### Determination of the strain along [001] under uniaxial stress at which NbFePb2O6 (P4/mmm) attains a target volume per atom

Target: a volume per atom of 13.29 Å³ (tolerance 0.01 Å³) for NbFePb2O6 (P4/mmm), adjusted through the strain along [001] under uniaxial stress. Method: SevenNet-0, SevenNet. Within this data set, the setting takes the values -2, -1, 0, +1 and +2 % only.

The search starts at 0 %, with a result of 13.35 Å³.

It is known that stretching a crystal usually gives it more volume. As the value so far is too high, the next run used −2 % and yielded 13.22 Å³.

The last two results, connected by a straight line, meet the target at about −0.9 %. At −1 %, the closest available setting, the result is 13.29 Å³.

This meets the target: −1 %, with 13.29 Å³, after three runs.